### Tuning the density of In4AsN3 (Pmm2) by pressure

We search for the pressure that brings the density of In4AsN3 (Pmm2) to 7.0 g/cm³, with a tolerance of 0.1 g/cm³. Each run uses LDA in SIESTA. Only the settings 0, 5, 10 and 20 GPa are available for runs.

The first run, at 0 GPa, gives 6.7 g/cm³.

So far the result is too low. We know that pressure raises the density. This points to 10 GPa as the next setting, which gives 7.2 g/cm³.

The linear estimate from the last two runs is about 6.0 GPa. We use the closest setting, 5 GPa, and get 7.0 g/cm³.

The result lies within the tolerance, and the target of 7.0 g/cm³ is met after three runs.